We sought the pressure at which the volume per atom of Cu2AgSn (R-3m) reaches 15.56 Å³, within 0.03 Å³, using PET-MAD-S 1.6 calculations in UPET. Within this study, runs can be made at 0, 1.5, 3 and 4.5 GPa and at no other setting.

We started at 0 GPa, which gives 15.79 Å³.

At this stage the result was too high. It is known that pressure lowers the volume per atom, so 1.5 GPa was chosen next, giving 15.55 Å³.

No further settings were tried, as this value falls within the tolerance. The search thus required two runs.

Exactly 15.56 Å³ would follow at approximately 1.44 GPa, as interpolated between the runs.